### Selecting among crystals of space group P6_3/mmc by volume per atom

We search 15 crystals of space group P6_3/mmc for one with a volume per atom of 25.0 Å³. A deviation of up to 0.9 Å³ is accepted. Each candidate is calculated in turn with PET-MAD-S 1.6 in UPET.

The following table gives one known value per candidate, the mean atomic mass.

```
candidate  mean atomic mass (u)
Ti3Al                      42.6
LiNbS2                     41.0
TiAlMo2C2                  48.5
Mg2AsTe2                   75.7
LiGaO2                     27.2
CsCl                       84.2
GaMo2C                     68.4
Mg3Ir                      66.3
MgTe                       76.0
Nb3Al3C5                   38.2
Ca2Ge                      50.9
BaTiTe3                   113.6
Nb2GaC                     66.9
SrPdP                      75.0
CsZrBr3                    92.8
```

Among crystals of space group P6_3/mmc, a higher mean atomic mass mostly goes with a larger volume per atom. Earlier results show this. We use it to choose the next candidate.

We start with CsCl. The calculation gives 52.4 Å³.

The value lies above the target. So the next candidate should have a lower mean atomic mass. We take LiGaO2, whose mean atomic mass is 27.2 u. The result is 10.7 Å³.

Drawing a straight line through the two latest results gives a mean atomic mass of about 46.7 u. The nearest candidate left is TiAlMo2C2, with a mean atomic mass of 48.5 u. Its result is 12.2 Å³.

The value lies below the target. So the next candidate should have a higher mean atomic mass. We take SrPdP, whose mean atomic mass is 75.0 u. The result is 21.9 Å³.

A linear estimate suggests a mean atomic mass of about 83.5 u. No remaining candidate is closer to this than MgTe, at 76.0 u. The calculation gives 31.8 Å³.

The result is too high. The search moves to a lower mean atomic mass. The next candidate is Mg2AsTe2, at 75.7 u. It yields 25.5 Å³.

This crystal meets the target within the tolerance. No further candidates are needed.